### Which of the crystals that contain copper comes closest to the wanted net spin moment per atom

Which of 8 crystals that contain copper has a net spin moment per atom of 0.792 μB, within 0.030 μB? To find out, we calculate the net spin moment per atom for one candidate after another with r2SCAN in VASP. The crystal structures used here had been relaxed beforehand with PBEsol. Earlier calculations already give the density of states near the Fermi level of each candidate, as listed in the table below.

| candidate | DOS within 0.2 eV of the Fermi level (states/eV per atom) |
|---|---|
| Co3Cu (P-6m2) | 0.87 |
| Co5CuAg2 (P3m1) | 0.57 |
| Al2CoCu (R3m) | 0.38 |
| CoCu5Pt (Cm) | 0.41 |
| CoCu2Ag (Pmm2) | 0.86 |
| CoCu (Cmmm) | 0.64 |
| LaCoCuGe2 (I-4m2) | 0.40 |
| CoCu2Ag (P-6m2) | 0.53 |

To pick candidates, we rely on what earlier results for crystals that contain copper show: those with a higher density of states near the Fermi level mostly also have a larger net spin moment per atom. The first candidate is Co5CuAg2, and its net spin moment per atom comes out as 1.133 μB. That is too high, so a crystal with a lower density of states near the Fermi level is next: Al2CoCu, whose density of states near the Fermi level is 0.38 states/eV per atom. It gives 0.381 μB. Fitting a straight line through the two most recent results gives a density of states near the Fermi level of about 0.48 states/eV per atom, and the nearest remaining candidate, CoCu2Ag (P-6m2) at 0.53 states/eV per atom, yields 0.463 μB. The search is closed without a match. In the course of three runs, the computed results and the search rule together indicated that the crystal we want should have a density of states near the Fermi level between 0.53 states/eV per atom and 0.57 states/eV per atom, yet none of the candidates still left to try has a density of states near the Fermi level in that span. The closest we came was with CoCu2Ag (P-6m2), at 0.463 μB.